**Density of states near the Fermi level of Nb3B2 (P4/mbm) as a function of share of Nb replaced by Hf**

We search for the share of Nb replaced by Hf that brings the density of states near the Fermi level of Nb3B2 (P4/mbm) to 0.758 states/eV per atom within 0.020 states/eV per atom, using mBEEF in VASP. The setup permits calculations at 0, 16.7, 50, 83.3 and 100 % and at no other settings.

Starting at 0 %, the result is 0.299 states/eV per atom. The first run takes the outermost setting and undershoots the target. With settings available on one side only, 50 % comes next and produces 0.565 states/eV per atom. A straight line through the last two runs reaches the target at about 86 %. The nearest available setting is 83.3 %, which gives 0.691 states/eV per atom. The direction is right and the step too small. A run further on, at 100 %, yields 0.763 states/eV per atom. That result meets the tolerance, and the search ends after four runs. Exactly 0.758 states/eV per atom falls at approximately 98.8 % when we interpolate between runs.